**Looking through crystals that contain lithium for a suitable density of states near the Fermi level**

This part looks for a crystal among 11 crystals that contain lithium whose density of states near the Fermi level is 0.332 states/eV per atom, with a tolerance of 0.020 states/eV per atom. Candidates are calculated one after the other with rev-vdW-DF2, using Quantum ESPRESSO.

For every candidate, the mean atomic mass is already available, as shown below.

| candidate | structure | mean atomic mass (u) |
|---|---|---|
| LiIr | WC type | 99.58 |
| LiTaAuCl6 | R3 | 66.40 |
| LiGaTe2 | R3m | 82.97 |
| LiAuB2C2 | P-3m1 | 41.59 |
| Li2MgPb | Heusler | 61.35 |
| LiTaAuBr6 | R3 | 96.03 |
| Li2MgTl | Heusler | 60.64 |
| Li2MgIn | Heusler | 38.25 |
| LiInO2 | P4/mmm | 38.44 |
| LiSn2C4 | Amm2 | 41.77 |
| LiTaAuI6 | R3 | 127.36 |

The choice of candidates was guided by a trend seen in earlier results for crystals that contain lithium: those with a higher mean atomic mass mostly have a higher density of states near the Fermi level.

The search starts with LiTaAuCl6, which gives 0.618 states/eV per atom. The value is too high. The next choice is therefore LiInO2, which has a lower mean atomic mass of 38.44 u, and its result is 0.096 states/eV per atom. A linear estimate points to a mean atomic mass of about 51.08 u. Among the remaining crystals, LiSn2C4 is closest (41.77 u). For it, 0.255 states/eV per atom is found. The value is too low. The next choice is therefore Li2MgTl, which has a higher mean atomic mass of 60.64 u, and its result is 0.319 states/eV per atom. Since this lies within the tolerance, this crystal is the one being searched for.